The strain along [001] under uniaxial stress that brings GaMo3 (Pm-3n) to a chosen uniaxial stress

The goal is to find the strain along [001] under uniaxial stress at which the uniaxial stress of GaMo3 (Pm-3n) comes to -3.3 GPa, give or take 0.6 GPa. The tool for this is r2SCAN, run in VASP 6.6.1. The calculations could be run only at -1.5, -0.75, +0.75 and +1.5 %.

We start at -1.5 %. The result is -6.2 GPa. So far the value is too low. Physics tells us that more stretching needs more tensile stress. That points the search toward -0.75 %. The run there gives -3.0 GPa. That is within the tolerance, so the search ends here.